Using r2SCAN calculations in the unnamed plane-wave code, one crystal at a time, we look among 14 crystals that contain carbon for a transverse speed of sound of 2.720 km/s, within 0.100 km/s. We start from what earlier calculations have already established, namely the volume per atom of each candidate, given in the table that follows.

| candidate | volume per atom (Å³) |
|---|---|
| Lu2C (R-3m) | 20.56 |
| Zr2HfC2N (P3m1) | 12.59 |
| Ta3MoC2 (P3m1) | 13.46 |
| Si7C (Pm) | 17.33 |
| Hf2WCN2 (P3m1) | 11.41 |
| NbC (NiAs type) | 11.22 |
| ThC (rock salt) | 19.28 |
| Nb2VCN2 (P-6m2) | 10.33 |
| Mo2AlC (P-6m2) | 13.07 |
| Ti4Fe8Sn3C (Pm-3m) | 12.53 |
| MgBe7C4 (P-43m) | 7.55 |
| Hf2TaC2N (P3m1) | 11.78 |
| TiWC2 (P4/mmm) | 10.16 |
| TaSiC2 (P-4m2) | 12.34 |

Earlier results for crystals that contain carbon show that volume per atom and transverse speed of sound mostly move in opposite directions, so that a larger volume per atom tends to go with a smaller value of transverse speed of sound. We use this to guide the choice among the candidates.

For Mo2AlC, our first candidate, the result is 4.109 km/s.

The value lies above the target, so the next candidate should have a larger volume per atom. We take Si7C, with 17.33 Å³, and obtain 5.541 km/s.

With Si7C the value moved the wrong way, which shows that the volume per atom is not the only thing that matters. We carry on. Since the result is too high, we choose Lu2C, whose volume per atom of 20.56 Å³ is larger. The calculation gives 2.135 km/s.

The straight line through the two latest results meets the target at a volume per atom of about 20.01 Å³. Among the remaining crystals ThC, with 19.28 Å³, is closest, and its result is 2.713 km/s.

This is the crystal we were looking for, and it took four runs to find it.